## Which of the films that contain gallium has the wanted ionisation energy

We look for a crystal among 9 films that contain gallium with an ionisation energy of 6.19 eV, to within 0.08 eV. Each candidate is calculated separately, using r2SCAN+D3(BJ) in the unnamed plane-wave code. All structures were first relaxed with r2SCAN and then used as they were. The following table gives the band gap for each candidate, as obtained in earlier calculations.

```
candidate           crystal structure    film  band gap (eV)
ScGa3C3(11-20)                  P-6m2   8.6 Å            0.6
GaIn5N6(10-10)                   P31m  15.6 Å            0.5
Ga2O3(001)                       C2/m  11.3 Å            1.8
AlGaIn2Sb4(010)                    Cm   9.1 Å            1.0
Al2Ga2GeO8(001)                  C2/m   7.6 Å            2.0
Sr2GaSbO6(100)                   I4/m  11.0 Å            1.6
Ga3InSb2As2(11-20)               P3m1  10.7 Å            0.9
AlGa3P2N2(010)                     Cm   8.8 Å            1.7
LuGaO3(11-20)                     R3c  10.8 Å            3.4
```

The search is guided by a trend seen in earlier results for films that contain gallium. Those with a larger band gap mostly also have a higher ionisation energy.

The search begins with Al2Ga2GeO8(001), whose ionisation energy is 6.98 eV. Since the value is too high, we pick Sr2GaSbO6(100), whose band gap is smaller at 1.6 eV. The calculation gives 6.25 eV. Its result is within the tolerance, so the search stops here with this crystal as the answer.